For Pt (fcc), we look for the biaxial strain in the (001) plane that brings the Fermi velocity to 4.236 ×10⁵ m/s, allowing a tolerance of 0.003 ×10⁵ m/s. Each run is a calculation with LDA in Elk 10.4.9. Before these calculations, the structures had been relaxed with a different method, PBEsol. We should keep in mind that runs can only be made at the following settings: -3, -1.5, 0, +1.5 and +3 %.

We begin at -1.5 % and obtain 4.331 ×10⁵ m/s. The result lies above the target, and one run alone does not tell us the direction. At -3 % we get 4.350 ×10⁵ m/s. We moved further from the target with that step. At 0 %, on the opposite side, the result is 4.321 ×10⁵ m/s. The step helped but fell short, so we push on to +1.5 %, which yields 4.245 ×10⁵ m/s. Since the change went the right way but not far enough, the next run is at +3 %. It gives 4.237 ×10⁵ m/s. The result is close enough to the target of 4.236 ×10⁵ m/s, and no further runs are needed.